### Li2Si2O5 (Ccc2): adjusting biaxial strain in the (001) plane to reach a prescribed minimum direct gap

At what biaxial strain in the (001) plane does Li2Si2O5 (Ccc2) attain a minimum direct gap of 5.272 eV, to within 0.006 eV? Calculations with PBEsol in ABINIT 10.8.3 are used to answer this. Within this study, a crystal can be evaluated at 0, +1, +2 and +3 % only.

Starting at +3 %, one obtains 5.144 eV.

The first run lay at the limit of the available settings, and its value is too low. Of the settings left, +1 % is taken next. The result is 5.233 eV.

Drawing a straight line through the two most recent points, one expects the target at roughly +0.1 %. The run at 0 %, the nearest available setting, gives 5.268 eV.

The target is reached at 0 %, where the calculated value is 5.268 eV.